# Dependence of the Fermi velocity of Al (fcc) on biaxial strain in the (001) plane

The aim is to find the biaxial strain in the (001) plane at which the Fermi velocity of Al (fcc) reaches 15.02 ×10⁵ m/s, within 0.01 ×10⁵ m/s. This is determined by calculations with PBEsol in the unnamed plane-wave code. Calculations can be carried out only at the following settings: -1, 0, +1 and +2 %.

At 0 %, the first run yields 14.90 ×10⁵ m/s. This value is too low, and a single run does not show which way to go. A second run is therefore made at −1 %, giving 14.85 ×10⁵ m/s. The straight line through the two most recent points crosses the target at about +2.4 %. A run at +2 %, the nearest available setting, gives 15.02 ×10⁵ m/s. As this is within the tolerance of the target value, no further runs were made. The search required three runs.